This entry searches 10 crystals of space group P6_3mc for a band gap of 4.6 eV within 0.2 eV, calculating one candidate at a time by MS2 in VASP. The structures used here had been relaxed beforehand with PBEsol, not with the method of the calculations themselves. Each candidate's mean atomic mass is given below. These values are known before the search starts.

\begin{tabular}{lr}
\hline
candidate & mean atomic mass (u) \\
\hline
SnSiO4 & 35.1 \\
TaC & 96.5 \\
ZnS & 48.7 \\
SiGeO4 & 27.5 \\
TiSiC2 & 25.0 \\
CdS & 72.2 \\
CaGe2 & 61.8 \\
TiSiO4 & 23.3 \\
MoN & 55.0 \\
HfSiC2 & 57.6 \\
\hline
\end{tabular}

For crystals of space group P6_3mc, earlier results show that a smaller band gap mostly comes with a higher mean atomic mass. This guides my choice among the candidates. Beginning with MoN, I get 0.0 eV. The result stays under the target, so the next candidate should have a lower mean atomic mass. For TiSiO4, with 23.3 u, I get 4.5 eV. The search is complete after two runs, since this is the crystal sought.